## Finding the biaxial strain in the (001) plane at which NaBr (rock salt) reaches a set density

Which biaxial strain in the (001) plane brings the density of NaBr (rock salt) to 3.370 g/cm³, within 0.010 g/cm³? Calculations with PBEsol, done in VASP 6.6.1, settle this. Runs are possible only at -3.6, -2.4, -1.2 and 0 %.

Run 1 is at 0 %. It gives 3.301 g/cm³. The value so far is too low. Since stretching a crystal usually lowers its density, the next setting is -1.2 %. It gives 3.366 g/cm³. This lies within the tolerance. The search is complete after two runs.